Matching a wanted minimum optical phonon frequency among crystals of space group R3

We have 9 crystals of space group R3 and want one with a minimum optical phonon frequency of 146 cm⁻¹, give or take 3 cm⁻¹. Each candidate gets its own SevenNet-l3i5 calculation in SevenNet. Earlier calculations already give the bulk modulus of each candidate, listed below.

```
candidate,bulk modulus (GPa)
LiTa2AuO6,118.5
ZnCdSn2O6,129.9
CaSc2HfO6,149.7
CoNi2SO6,110.4
ScAlGaInS6,83.3
CaSc2TiO6,154.9
Na2TaNbO6,109.0
CaSc2ZrO6,147.7
ScGa3O6,182.6
```

Earlier data on crystals of space group R3 suggest that the bulk modulus and the minimum optical phonon frequency rise together: a higher bulk modulus mostly comes with a higher minimum optical phonon frequency. The choice of candidates follows this.

1. The first candidate is CoNi2SO6, and its minimum optical phonon frequency comes out at 128 cm⁻¹.
2. The result falls short. The next candidate, LiTa2AuO6, has a higher bulk modulus of 118.5 GPa and yields 49 cm⁻¹.
3. Against expectation, LiTa2AuO6 takes the result further from the target. The bulk modulus clearly does not settle everything, and the search goes on. Since the value lies below the target, we choose ScGa3O6 for its higher bulk modulus, 182.6 GPa. Its result is 145 cm⁻¹.

This is the crystal the search is after, found after three runs.